I ran PBE+D3(BJ) in GPAW 26.7.0 to find the biaxial strain in the (0001) plane at which ReMoSeS3 (P3m1) reaches a volume per atom of 17.267 Å³. The tolerance was 0.020 Å³. At the moment the only settings I can compute are -1.5, -1, -0.5 and 0 %.

I started at 0 %. That gives 17.461 Å³. Right now the value is too high. Since stretching a crystal usually gives it more volume, I moved to -1 %. The value there is 17.260 Å³. This is close enough to 17.267 Å³. The search ends after two runs.